### On the biaxial strain in the (0001) plane required for a given volume per atom of MnSe (rock salt)

Which biaxial strain in the (0001) plane brings the volume per atom of MnSe (rock salt) to 18.766 Å³, within 0.030 Å³? Calculations with PBEsol in Quantum ESPRESSO can answer this. Runs are possible at -1.5, -0.75, 0, +0.75 and +1.5 % and at no other settings.

At -1.5 %, the calculation gives 18.304 Å³.

Because stretching a crystal usually gives it more volume, and the current value is too low, the appropriate next step is 0 %. The run there gives 18.596 Å³.

Drawing a straight line through the two most recent points puts the target near +0.87 %, so the next run is at +0.75 %, the closest setting available, and it yields 18.748 Å³.

The result is within the tolerance, which ends the search after three runs.